**La2O3 (P-3m1): solving for the pressure at a wanted lattice parameter a**

Target: lattice parameter a of La2O3 (P-3m1) equal to 3.898 Å within 0.002 Å, varying pressure. Method vdW-DF-cx, code SIESTA 5.4.2. There are no runs outside 0, 2, 4, 6 and 8 GPa, so intermediate settings cannot be checked.

The initial calculation at 4 GPa gives 3.911 Å. The value so far is too high. Since pressure usually shortens the lattice parameters, the next setting to try is 8 GPa, which gives 3.897 Å. That is within the tolerance of the target, so the search stops here after two runs. If exactly 3.898 Å is wanted, interpolating the runs gives roughly 7.71 GPa.